The target is an ionisation energy of 4.886 eV for GaAs (zinc blende), within 0.010 eV. I varied the thickness of a film with (110) faces and calculated each setting with PBE+SOC in SIESTA. I took structures that had already been relaxed with PBEsol. I can only run it at 4, 6, 8 and 10 Å.

At 10 Å, the first result is 4.798 eV. My first run sat at the very end of the available settings. Its value came out too low. So the search can only move in one direction. I ran 6 Å next. The result is 4.888 eV. That result meets the target within the tolerance. No further runs are needed.